Picking out one of the crystals that contain niobium by its density

The search covers 17 crystals that contain niobium, looking for a density of 9.4 g/cm³ within 0.2 g/cm³, and each candidate is calculated individually with PBE in VASP.

Each candidate comes with a known mean atomic mass, listed here.

```
candidate    structure  mean atomic mass (u)
Nb2Te             R-3m                   104
TaNb3F2           R-3m                    83
Nb8N             P-62m                    84
Nb3MoTe2         P-3m1                   105
TaNb2O5             Cm                    56
NbGaSe3         P6/mmm                    80
NbH2          fluorite                    32
NbSb       zinc blende                   107
Nb2SnSe          P-6m2                    96
Nb3C             Fm-3m                    73
YNbSe4           F-43m                    83
LiNbO3             R3c                    30
NbAl2F3           R-3m                    34
Nb5N              I4/m                    80
La2NbO5           I4mm                    56
NbSi2           P6_222                    50
ZrNb2N4           C2/m                    48
```

Earlier results for crystals that contain niobium show that those with a higher mean atomic mass mostly have a higher density, which helps guide the choice of the next candidate.

For the first candidate, La2NbO5, the calculated density is 6.0 g/cm³.

The result is too low, so a crystal whose mean atomic mass is higher comes next. That is Nb3MoTe2 (105 u), which gives 9.3 g/cm³.

Since this meets the target value 9.4 g/cm³, the search is finished.